Reaching a chosen volume per atom in CdSn3Se2S2 (R-3m) by adjusting the biaxial strain in the (0001) plane

Using VASP at the LDA level, we search for the biaxial strain in the (0001) plane that brings the volume per atom of CdSn3Se2S2 (R-3m) to 23.20 Å³ within 0.02 Å³. Within this study, simulations are restricted to -1, -0.5, 0, +0.5 and +1 %.

At 0 %, the initial calculation yields 23.40 Å³. The value so far is too high. Since stretching a crystal usually gives it more volume, the next run uses −0.5 % and gives 23.31 Å³.

The linear estimate from the last two runs is about −1.11 %. At −1 %, nearest to it, the result is 23.21 Å³. This value is within the tolerance, and the search stops here after three runs.